The aim is to find the biaxial strain in the (100) plane at which the in-plane stress of Si5Ge3C4 (Pm) equals 1.59 GPa to within 0.30 GPa. I use PET-OMAD-S calculations carried out with UPET 0.3.1. I could only run calculations at -1.6, -0.8, +0.8 and +1.6 %, so the answer is restricted to these settings.

At −1.6 %, the first calculation yields −3.43 GPa. At this point my result was too low. It is known that more stretching needs more tensile stress, so the next setting I chose was +0.8 %, and it yielded 1.59 GPa. I reach the target at +0.8 % with 1.59 GPa, after two runs in total.